**Which of the crystals of space group P3m1 that contain sulfur has the required elastic constant C33?**

Which of 10 crystals of space group P3m1 that contain sulfur has an elastic constant C33 of 76.3 GPa, to within 2.0 GPa? The elastic constant C33 is calculated with r2SCAN in GPAW 26.7.0, one candidate at a time.

We begin with the mean nearest-neighbour distance of each candidate, known from previous calculations and set out below.

```
candidate   mean nearest-neighbour distance (Å)
Cd4TeSeS2                                2.6048
Pb3TeSeS                                 3.0693
Mg3HgSe2S2                               2.5052
Hg3TeSeS                                 2.6582
Cd3TeS2                                  2.5854
MgHg2S3                                  2.5138
MgZn2S3                                  2.3452
Pb4TeSeS2                                2.8532
Zn2Cd2SeS3                               2.4165
Zn2HgTe2S                                2.5298
```

Among crystals of space group P3m1 that contain sulfur, a larger mean nearest-neighbour distance has mostly gone with a lower elastic constant C33 in earlier results, and this guides which candidate to try.

The search opens with Cd3TeS2, which gives 85.4 GPa. Too high, so a larger mean nearest-neighbour distance is wanted. We take Hg3TeSeS (2.6582 Å), which yields 76.7 GPa. This is the crystal that meets the target of 76.3 GPa, and we stop after two runs.